Calculations with LDA in Quantum ESPRESSO 7.5 are carried out at several values of the pressure until the volume per atom of Mn4Ni3Pd (Im-3m) lies within 0.030 Å³ of 11.222 Å³. Calculations are available at the following settings only: 0, 4, 8 and 12 GPa.

The initial run is made at 12 GPa and gives 11.034 Å³. It is known that pressure lowers the volume per atom. With the current value too low, the appropriate next setting is therefore 8 GPa, giving 11.220 Å³. That result lies within the tolerance, and the search is complete.